Finding a suitable volume per atom among crystals that contain oxygen

Which of 11 crystals that contain oxygen has a volume per atom of 11.7 Å³, to within 0.2 Å³? We calculate the volume per atom for one candidate at a time, using RPBE+D3(BJ) in VASP 6.6.1.

The following table gives the mean atomic mass of each candidate. These values are already known.

| candidate | structure | mean atomic mass (u) |
|---|---|---|
| PbO2 | fluorite | 80 |
| Cu2O | Pn-3m | 48 |
| Al2O3 | R-3c | 20 |
| KTaO3 | cubic perovskite | 54 |
| HfO2 | fluorite | 70 |
| MgO | rock salt | 20 |
| BaZrO3 | cubic perovskite | 55 |
| HfO2 | Pca2_1 | 70 |
| BaTiO3 | cubic perovskite | 47 |
| BiClO | P4/nmm | 87 |
| CuO | WC type | 40 |

Earlier results for crystals that contain oxygen show that those with a higher mean atomic mass mostly have a larger volume per atom. We use this to guide our choice. We begin with KTaO3, which gives a volume per atom of 12.0 Å³. That is too high, so we pick a crystal with a lower mean atomic mass: Cu2O, whose mean atomic mass is 48 u. It gives 11.6 Å³. This lies within the tolerance, so we have found our crystal after two runs.